Among 15 crystals that contain aluminium, we look for one with a band gap of 3.39 eV within 0.10 eV, calculating the band gap with r2SCAN in VASP for one candidate at a time. Before these calculations, the crystal structures are relaxed with PBEsol.

Each candidate comes with a known mean atomic mass, collected in the table below.

```
candidate,structure,mean atomic mass (u)
Cr6AlGa,Pm-3,51.09
AlIn5N6,P31m,57.09
Cr2AlGaO6,R3,29.67
Al3InAs4,Amm2,61.93
AlRh,P3m1,64.95
LaY3Al4O12,Im-3m,35.28
Al4As2PN,P-42m,37.84
TaAlO4,P-42_1m,45.32
AlIn3N4,Pm,53.43
MnAlCoNi,P4mm,49.89
Al6GaN7,R3m,23.55
AlCuPt,Imm2,95.20
Al3Pt4Ge,R3,116.74
Sr3AlN3,P6_3/m,47.41
La3AlN,Pm-3m,91.54
```

For crystals that contain aluminium, earlier results link a higher mean atomic mass to a mostly smaller band gap, and the search relies on this link.

We calculate AlIn3N4 first and obtain 0.76 eV. Since the result is too low, the next candidate has a lower mean atomic mass. We choose Al6GaN7 (23.55 u) and obtain 3.42 eV. The result matches the target within the tolerance, which identifies this crystal as the one sought.